This section determines the shear strain between [001] and [110] for which K3TaNb2O9 (P4/mmm) has a mean nearest-neighbour distance of 2.190 Å, with a tolerance of 0.003 Å. The calculations were done with SevenNet at the SevenNet-0 level. Only the settings 0, +1.12, +2.25 and +3.38 % can be run.

The search starts at +2.25 %, with a result of 2.139 Å. The value lies below the target. To fix the direction, a further run at +3.38 % is made. It gives 2.136 Å. Since the step increased the deviation, the setting is moved to the other side, to 0 %, giving 2.189 Å. This meets the target of 2.190 Å within the tolerance, and the search stops here.